Here we look for a crystal among 10 crystals that contain magnesium with a band gap of 2.6 eV, within 0.1 eV, calculating the band gap with PBE+D2 in Quantum ESPRESSO 7.5 candidate by candidate. Each crystal structure had first been relaxed with PBE, and these calculations build on that.

To guide the choice, the mean atomic mass is known for all candidates:

\begin{tabular}{lrr}
\hline
candidate & structure & mean atomic mass (u) \\
\hline
MgCdSe2 & P3m1 & 74 \\
Mg3Cd3Se4S2 & Cm & 66 \\
Mg4ZnO5 & I4/mmm & 24 \\
Mg3Zn2O5 & Immm & 28 \\
MgCdS2 & P3m1 & 50 \\
ScAlMgO4 & R3m & 23 \\
Mg3Cd3Te5Se & Cm & 94 \\
Mg2Zn5O7 & R3m & 35 \\
Mg2Zn5CdSe8 & R3m & 70 \\
MgSiAs2 & I-42d & 51 \\
\hline
\end{tabular}

In earlier results for crystals that contain magnesium, the ones with a higher mean atomic mass mostly had a smaller band gap. This serves as a guide for the search. First up is Mg2Zn5O7, with a result of 1.1 eV. To bring the value up, a crystal with a lower mean atomic mass is needed. ScAlMgO4, with a mean atomic mass of 23 u, gives 4.2 eV. A linear estimate based on the last two results gives a mean atomic mass of about 29 u. Since Mg3Zn2O5 is nearest among those left, at 28 u, it is calculated next and gives 2.5 eV. This crystal is within the tolerance, and the search is complete.